Biaxial strain in the (100) plane as a control on the strain normal to the plane of Na2Si2O5 (P4/mmm)

Goal: a strain normal to the plane of -1.336 % for Na2Si2O5 (P4/mmm), within 0.200 %, by choice of biaxial strain in the (100) plane. The runs are done with PBEsol in the unnamed plane-wave code. The calculations can be set up for the following settings and no others: -1, -0.5, +0.5 and +1 %.

The search begins at -1 %, with a result of 1.258 %. It is known that a crystal that is stretched in a plane usually gets thinner across it. The value so far is too high, so the next run uses -0.5 %, with a result of 0.725 %. Fitting a straight line to the last two results puts the target near +1.43 %. The run at +1 %, the nearest setting, gives -2.742 %. The linear estimate from the last two runs is about +0.39 %. We use the closest setting, +0.5 %, and get -1.321 %. This meets the target of -1.336 % within the tolerance, and the search stops.